Progress report: biaxial strain in the (001) plane and the volume per atom of TiVO4 (I-4m2)

This part concerns TiVO4 (I-4m2). Using PET-OMat-S calculations in UPET 0.3.1, I search for the biaxial strain in the (001) plane at which its volume per atom is 11.69 Å³, give or take 0.01 Å³. My runs are restricted to 0, +1.2, +2.4 and +3.6 %.

At 0 % I get 11.61 Å³.

The value so far was too low. Since stretching a crystal usually gives it more volume, I moved to +1.2 %, on the side this points to, and obtained 11.70 Å³.

This meets the target within the tolerance, so I concluded the search after two runs.